**Finding the thickness of a film with (10-10) faces that sets the ionisation energy of InSb (wurtzite)**

We look for the thickness of a film with (10-10) faces at which InSb (wurtzite) has an ionisation energy of 4.604 eV, within 0.020 eV. The runs use PBE in Quantum ESPRESSO. The available settings are 4.1, 8.1, 12.2 and 16.2 Å. No other settings can be run.

The first run, at 4.1 Å, gives 4.831 eV. The first run used an end setting and gave a value that was too high. Only settings on one side remain. The next is 12.2 Å, which gives 4.550 eV. The results at 4.1 Å and 12.2 Å bracket the target. The run at 8.1 Å, in between, gives 4.608 eV. That matches 4.604 eV within the tolerance, and the search is done.

Here are all the runs, in the order they were carried out.

```
thickness (Å)  ionisation energy (eV)
4.1                             4.831
12.2                            4.550
8.1                             4.608
```